Using r2SCAN in VASP, I searched for the strain along a shortest lattice vector under uniaxial stress at which the calculated mean nearest-neighbour distance of ZrSiTe (single layer) equals 2.7873 Å to within 0.0007 Å. Calculations can be carried out only at the following settings: 0, +1, +2 and +3 %.

I began at +3 % and obtained 2.8021 Å. It is known that stretching a crystal usually moves its atoms apart. As my value so far was too high, I moved to +2 %, where the calculation gave 2.7972 Å. The last two runs, joined by a straight line, point to about 0.0 %. At 0 %, the closest available setting, I obtained 2.7875 Å. This lies within the tolerance around the target of 2.7873 Å, so I ended the search after three runs.